# Lattice parameter c of Zr3Mn8Al (P3m1) as a function of share of Zr replaced by Nb

The aim is to find the share of Zr replaced by Nb at which Zr3Mn8Al (P3m1) has a lattice parameter c of 7.8913 Å within 0.0100 Å, using SevenNet-0 calculations in SevenNet. Runs are available only at 0, 33.3, 66.7 and 100 %.

Run 1 at 66.7 %: 7.9559 Å.

Above target. A second point at 33.3 % is needed to see the direction and gives 8.0746 Å.

The last two results, joined by a straight line, point to about 85 %. We run the nearest available setting, 100 %, and obtain 7.8852 Å.

This meets the target of 7.8913 Å within the allowed deviation. No further runs are needed.